Among 12 crystals that contain phosphorus, we want one with a density of 5.56 g/cm³, accepting a deviation of up to 0.07 g/cm³. The candidates are run one by one with PBEsol in VASP. For each candidate we already know the mean atomic mass, as shown below.

```
candidate          mean atomic mass (u)
AlInSbP (Pm)                      73.63
Ga2Sb2As3P (Cm)                   79.84
Ga2In8As8PN (C2)                  85.12
AlGa2InP4 (I-42m)                 50.64
B5SbP2N2 (R3m)                    26.58
GaIn2P3 (P3m1)                    65.38
Li4HgP2 (R-3m)                    41.47
AlGaIn2As2P2 (C2)                 67.27
La4P2O3 (P-6m2)                   73.95
AlGaInP3 (Cm)                     50.74
Ga2Sb2As3P (Pm)                   79.84
Al5InAs5P (Cm)                    54.61
```

We let earlier results guide the search. For crystals that contain phosphorus, those with a higher mean atomic mass have mostly shown a higher density.

1. The first candidate is AlGa2InP4, and its density comes out as 3.93 g/cm³.
2. The result is below the target, which points to a crystal with a higher mean atomic mass. Next is Ga2In8As8PN (85.12 u), giving 5.61 g/cm³.

With this value inside the tolerance, the search is complete and this crystal is the answer.